Runs with PBE in VASP 6.6.1 search for the biaxial strain in the (11-20) plane that brings the density of Hf2TiMoN4 (R3m) to 10.43 g/cm³, within 0.01 g/cm³. At 0, +0.75, +1.5 and +2.25 % a run is possible, and at no other setting.

Run one: 0 %, giving 10.72 g/cm³. So far the result is too high, and stretching a crystal usually lowers its density. That points to +1.5 %, which gives 10.53 g/cm³. A straight line through the last two runs reaches the target near +2.29 %. The nearest available setting is +2.25 %, which gives 10.43 g/cm³. With 10.43 g/cm³, the run at +2.25 % meets the target. This took three runs in all.

The table gives every run, in order of execution.

| strain (%) | density (g/cm³) |
|---|---|
| 0 | 10.72 |
| 1.5 | 10.53 |
| 2.25 | 10.43 |